Calculations with rSCAN (VASP) are used to find the thickness of a film with (11-20) faces that brings the ionisation energy of Al2PN (P3m1) to 6.05 eV, within 0.04 eV. Crystal structures were relaxed beforehand with PBEsol. Calculations are available only at the following settings: 3.5, 5.2, 6.9 and 8.6 Å.

Starting at 5.2 Å, the calculation returns 5.62 eV.

Since the value is too low and its dependence on the setting is unknown, a second point at 3.5 Å is calculated: 6.03 eV. This lies within the tolerance, and the search ends.